## Reaching a target mean nearest-neighbour distance in InBN2 (R3m) by varying the pressure

We want the pressure at which InBN2 (R3m) has a mean nearest-neighbour distance of 1.693 Å. A deviation of up to 0.001 Å is acceptable. The calculations use PET-OMat-S in UPET 0.3.1. Only the settings 0, 2, 4 and 8 GPa are open to us.

First run: at 0 GPa, the result is 1.712 Å. At this point the value is too high. A known fact helps here: pressure usually brings the atoms closer together. It points the search toward 2 GPa. The value for 2 GPa is 1.707 Å. Fitting a straight line to the last two runs gives about 7.6 GPa. So the next run is at 8 GPa. It gives 1.693 Å. That result is close enough to the target of 1.693 Å. The search stops here.

All runs so far are collected below in the order in which they were carried out.

\begin{tabular}{lr}
\hline
pressure (GPa) & mean nearest-neighbour distance (Å) \\
\hline
0 & 1.712 \\
2 & 1.707 \\
8 & 1.693 \\
\hline
\end{tabular}